We now seek, among 10 crystals of space group P-3m1, a crystal with a density of 3.33 g/cm³, allowing 0.30 g/cm³. The density is obtained with PET-OMAD-S in UPET for one candidate after another.

For every candidate the mean atomic mass is already known, and the table below lists it.

| candidate | mean atomic mass (u) |
|---|---|
| Y3Mg2In | 71.69 |
| Sr2MgH6 | 22.84 |
| W3Mo5N8 | 71.46 |
| Sc3Au2Pt | 120.65 |
| Hf3TiAl2C2 | 82.67 |
| Al2CdPt | 90.36 |
| Ba2ZrTiSe6 | 88.76 |
| Sc3Si2Cl | 37.75 |
| Y3Mg2Sn | 72.34 |
| Ga3NiRu2 | 78.33 |

Among crystals of space group P-3m1, a higher mean atomic mass has mostly gone together with a higher density in earlier results, and the search makes use of this.

We begin with Sc3Au2Pt and obtain 10.95 g/cm³. The result lies above the target. We therefore turn to a crystal with a lower mean atomic mass, namely Y3Mg2In (71.69 u), and obtain 4.57 g/cm³. Joining the last two results by a straight line, we expect the target at a mean atomic mass of about 62.17 u. Among those left, W3Mo5N8 (71.46 u) is nearest and gives 11.98 g/cm³. With W3Mo5N8 the value moved the wrong way. The mean atomic mass guides the search, but it does not decide everything, and we carry on. Since the value is too high, the next candidate is Sr2MgH6, with a lower mean atomic mass of 22.84 u. Its result is 3.26 g/cm³. This crystal is therefore the one we were looking for.